I need the pressure at which FeC5O5 (C2/c) has a band gap of 3.722 eV, with a tolerance of 0.009 eV. To find it I ran r2SCAN+D3(BJ) calculations in the unnamed code at several settings. Runs are available only at 0, 1.5, 3 and 4.5 GPa.

A first calculation at 0 GPa yields 3.867 eV. The first run was at the end of the setting range, and its value was too high. With only one direction left, I moved to 3 GPa, which gave 3.724 eV. That meets the target within tolerance. I ended the search after two runs.